Aim: find which of 12 crystals that contain lead has a longitudinal speed of sound of 2.99 km/s, within 0.10 km/s. The longitudinal speed of sound is calculated with PBEsol in VASP, one candidate at a time.

For each candidate, earlier calculations provide the mean nearest-neighbour distance. These values are listed below.

| candidate | structure | mean nearest-neighbour distance (Å) |
|---|---|---|
| SrPbF4 | P4/mmm | 2.5121 |
| SiSn2PbO8 | Cmmm | 1.9276 |
| SrPb3Te4 | Pm-3m | 3.2460 |
| CaPbBi2 | P4/mmm | 3.4314 |
| SnPbTe2 | P4/mmm | 3.1849 |
| Ba2ZrPbO6 | P4/mmm | 2.2697 |
| Pb3SeS2 | I4/mmm | 2.9464 |
| Pb4Te3Se | Pm-3m | 3.1823 |
| SnPbSe2 | R-3m | 2.9968 |
| LaAlPbO4 | I4mm | 2.0910 |
| Ni3Pb | Cu3Au type | 2.6515 |
| Ca3PbSe4 | Pm-3m | 2.9719 |

Guide for the search: in earlier results for crystals that contain lead, the longitudinal speed of sound is mostly lower where the mean nearest-neighbour distance is larger. Pb3SeS2 is calculated first. The longitudinal speed of sound is 3.56 km/s. Too high. So the next candidate has a larger mean nearest-neighbour distance. This is Pb4Te3Se, at 3.1823 Å. Result: 3.17 km/s. A straight line through the last two results puts the target at a mean nearest-neighbour distance of about 3.2912 Å. Closest among those left is SrPb3Te4 (3.2460 Å), which gives 3.14 km/s. The last result is too high, so the search moves to a larger mean nearest-neighbour distance. CaPbBi2 (3.4314 Å) gives 2.58 km/s. Result: no match found. The target was 2.99 km/s. The search rule and the completed runs place the expected mean nearest-neighbour distance between 3.2460 Å and 3.4314 Å. None of the remaining candidates falls in that interval. Closest value: 3.14 km/s, for SrPb3Te4.